Determination of the biaxial strain in the (0001) plane that yields a prescribed mean nearest-neighbour distance in Co2Cu3 (R-3m)

A sequence of runs with PBE in the unnamed code is carried out to identify the biaxial strain in the (0001) plane at which the mean nearest-neighbour distance of Co2Cu3 (R-3m) equals 2.5217 Å within 0.0020 Å. The settings considered here are restricted to -0.5, 0, +0.5 and +1 %.

At -0.5 %, a value of 2.4980 Å is obtained. It is known that stretching a crystal usually moves its atoms apart. With the current value too low, the calculation was therefore repeated at +0.5 %, which yielded 2.5231 Å. With this value, the target of 2.5217 Å is met within the tolerance, so the search was ended after two runs. Exactly 2.5217 Å is estimated, by interpolation between the runs, to lie at about +0.444 %.